Screening crystals of space group C222 by Debye temperature

Among 10 crystals of space group C222, we look for a Debye temperature of 394 K, with a tolerance of 10 K. The Debye temperature is calculated with MACE-MPA-0 in MACE, one crystal after another.

Below, each candidate is shown with its mean atomic mass, which is known beforehand.

```
candidate   mean atomic mass (u)
Hf2TiRuO8                  52.83
TiSn3O8                    44.33
Al8NiRhIr2                 63.49
Zr3HfO8                    48.35
NiAuSn8                   120.53
Ti2TaSi6                   49.47
CoCuSn8                   107.22
CoAuSn8                   120.56
In4AuPdSb4                124.97
CoAgSn8                   111.65
```

For crystals of space group C222, earlier results suggest that as the mean atomic mass rises, the Debye temperature tends to fall. That helps in choosing which candidate to try.

The search begins with CoAuSn8. Its calculated Debye temperature is 169 K. The result is below the target. Next is Al8NiRhIr2, with a lower mean atomic mass of 63.49 u, which gives 392 K. This is the crystal we were after, which ends the search after two runs.